Our question is simple to state: what pressure brings the lattice parameter b of Ti2AlCu (Cmmm) to 7.7890 Å, to within 0.0100 Å? Calculations with EAM in LAMMPS will tell us. Runs are available at 0, 2, 4 and 6 GPa and at no other settings.

To begin, we try 0 GPa. The result is 7.8335 Å.

It helps to recall that pressure usually shortens the lattice parameters. With the value too high, this points us toward 2 GPa, which gives 7.7630 Å. The search ends without a match. The settings 0 GPa and 2 GPa sit next to each other, and the target of 7.7890 Å falls between their results, yet both miss the tolerance. Of the two, 2 GPa comes closest with 7.7630 Å. If we draw a straight line between the two results, it meets the target at roughly 1.3 GPa.